Search for the biaxial strain in the (001) plane that yields a specified strain normal to the plane in SrZnPt (Ima2)

The aim is to identify the biaxial strain in the (001) plane for which the strain normal to the plane of SrZnPt (Ima2) equals -0.62 % to within 0.10 %. This is addressed by calculations with GPAW 26.7.0 at the PBE level. The set of settings for which runs are possible is limited to -1.6, -0.8, +0.8 and +1.6 %.

Starting at -1.6 %, the calculation yields 1.46 %. It is known that a crystal that is stretched in a plane usually gets thinner across it. With the value so far too high, -0.8 % was therefore calculated next, giving 0.71 %.

The straight line through the two latest values crosses the target at roughly +0.62 %. Accordingly, +0.8 % is chosen as the nearest available setting, and -0.68 % is obtained. The target value, -0.62 %, is thus reached within the tolerance, and the search was stopped.

All runs described above are listed in the following table in the order in which they were performed.

| strain (%) | normal strain (%) |
|---|---|
| -1.6 | 1.46 |
| -0.8 | 0.71 |
| 0.8 | -0.68 |